Question: which of 13 sheets that contain palladium reaches an energy above the bulk of 0.39 J/m², within 0.02 J/m²? I compute candidates one by one using PBE+D3(BJ) in GPAW. For each candidate, the mean nearest-neighbour distance is already known from earlier calculations:

\begin{tabular}{lrr}
\hline
candidate & form & mean nearest-neighbour distance (Å) \\
\hline
TaNbPdS6 & 2 layers & 2.4048 \\
Ta2PdSe3S3 & 2 layers & 2.4554 \\
TiPdMoS6 & single layer & 2.3852 \\
PdBi2 & single layer & 2.9623 \\
Ta2PdBr3N3 & single layer & 2.1444 \\
Ta2PdS6 & 2 layers & 2.4066 \\
PdPtS4 & single layer & 2.3893 \\
Pd3P2S8 & 3 layers & 2.1179 \\
TaNbPdSe6 & single layer & 2.5333 \\
PdPtTe2Se2 & 2 layers & 2.5868 \\
Ta2PdSe2S4 & single layer & 2.4425 \\
Ta2PdSeS5 & single layer & 2.4214 \\
Ta2PdSe6 & single layer & 2.5340 \\
\hline
\end{tabular}

I rely on a trend from earlier results for sheets that contain palladium: those whose mean nearest-neighbour distance is larger mostly have an energy above the bulk that is higher.

1. Starting with PdPtS4, I obtain 0.62 J/m².
2. Too high. I pick Ta2PdBr3N3, with a smaller mean nearest-neighbour distance of 2.1444 Å, and get 0.39 J/m².

It matches the target of 0.39 J/m², and I stop after two runs.